Locating a target electron affinity among sheets that contain selenium

The question is which of 8 sheets that contain selenium has an electron affinity of 4.2 eV, within 0.1 eV. The electron affinity is calculated for one candidate at a time with PBEsol+D3 in SIESTA. Each candidate's band gap, known from earlier calculations, appears in the following table.

| candidate | form | band gap (eV) |
|---|---|---|
| In4Se3S | 2 layers | 1.2 |
| Sb2Se3 | single layer | 0.8 |
| GaSe | single layer | 2.2 |
| InSe | 3 layers | 0.8 |
| ZnBi2Se4 | 2 layers | 0.5 |
| AlGa5Te5Se | single layer | 1.5 |
| Bi2Se3 | single layer | 1.0 |
| SnSe2 | single layer | 0.8 |

In earlier results for sheets that contain selenium, the electron affinity is mostly smaller where the band gap is larger. This is used to choose the next candidate.

A first calculation, for Bi2Se3, yields an electron affinity of 5.0 eV.

With the result too high, AlGa5Te5Se is chosen for its larger band gap of 1.5 eV. It yields 3.5 eV.

The last two results, joined by a straight line, point to a band gap near 1.3 eV. Next is In4Se3S, whose band gap of 1.2 eV is closest, and it gives 4.5 eV.

Here the screening comes to an end with no hit. The rule behind the search, together with the results so far, calls for a band gap between 1.2 eV and 1.5 eV, and the list of untried candidates holds none in that range. With 4.5 eV, the value for In4Se3S was the closest.